Our target is a density of 5.983 g/cm³ for SrZrN2 (R-3m), with a tolerance of 0.010 g/cm³. The quantity to vary is the biaxial strain in the (0001) plane. Calculations are done with PET-MAD-S 1.6 in UPET 0.3.1. The allowed settings are -2.4, -1.6, -0.8 and 0 %, and no others.

We begin at 0 %. The result is 5.905 g/cm³.

Physics helps here: stretching a crystal usually lowers its density. The current value is too low. So we move to -1.6 %. Its result is 6.062 g/cm³.

We draw a straight line through the last two results. It meets the target near -0.79 %. We run at -0.8 %, the closest setting, and get 5.983 g/cm³.

This is within the tolerance. The search ends here.